We next determine the pressure that gives BaZrAl2O6 (P4/mmm) a density of 6.18 g/cm³, within 0.03 g/cm³, through a series of optB88-vdW calculations in VASP 6.6.1. Runs are available at 0, 5, 10 and 20 GPa and at no other settings.

A first run at 0 GPa returns 5.91 g/cm³.

The value so far is too low. Since pressure raises the density, the next run moved to 10 GPa, which gave 6.19 g/cm³.

This is within the tolerance of the target value, so the search ends here after two runs.